**Pressure required for a target Fermi velocity in K (bcc)**

At which pressure does the Fermi velocity of K (bcc) come to 8.138 ×10⁵ m/s, within 0.070 ×10⁵ m/s? Calculations with LDA in PySCF answer this. Before these calculations, the structures were relaxed with PBEsol. Only the settings 0, 2, 4 and 6 GPa can be used for the calculations.

Starting at 0 GPa, the calculation gives 8.364 ×10⁵ m/s. The starting setting sat at the edge of what is available, and the value it produced is too high. That leaves only settings on one side. Running 4 GPa next gives 7.416 ×10⁵ m/s. With the target between the results at 0 GPa and 4 GPa, the run at 2 GPa comes next and gives 7.999 ×10⁵ m/s. Since 0 GPa and 2 GPa are adjacent settings and their results enclose 8.138 ×10⁵ m/s without meeting the tolerance, no setting satisfies the search. The nearest result, 7.999 ×10⁵ m/s, belongs to 2 GPa. Linear interpolation between the two results suggests about 1.2 GPa for 8.138 ×10⁵ m/s.

For reference, all runs are collected in the following table in the order they were made.

```
pressure (GPa)  mean Fermi velocity (×10⁵ m/s)
0                                        8.364
4                                        7.416
2                                        7.999
```